## Tuning the transverse speed of sound of AlInBiAs (R3m) by share of As replaced by P

To see at which share of As replaced by P AlInBiAs (R3m) attains a transverse speed of sound of 2.09 km/s, within 0.01 km/s, we run a sequence of calculations with r2SCAN+rVV10 in the unnamed plane-wave code. The calculations are limited to a fixed set of settings, namely 0, 33.3, 66.7 and 100 %, and no values in between are available.

A first run at 100 % yields 2.22 km/s.

With the first run at one end of the range and its value too high, there is only one direction left to search. 66.7 % comes next and yields 2.17 km/s.

A straight line through the last two runs reaches the target at about 13 %. The nearest available setting is 0 %, and it gives 2.09 km/s.

That lies within the tolerance of the target, so the search ends here.